### Finding a target lattice parameter a for Na2S (antifluorite) by varying the pressure

Here we search for the pressure that gives Na2S (antifluorite) a lattice parameter a of 6.34 Å, with a tolerance of 0.01 Å, by running PBE+D3(BJ) calculations in VASP 6.6.1. Runs are available at 0, 1.5, 3 and 6 GPa and at no other settings.

Starting at 0 GPa, the calculation returns 6.43 Å.

A value that is too high can be corrected with some basic physics: pressure usually shortens the lattice parameters. So we move to 1.5 GPa. This gives 6.34 Å.

This result is close enough to the target, so the search stops after two runs.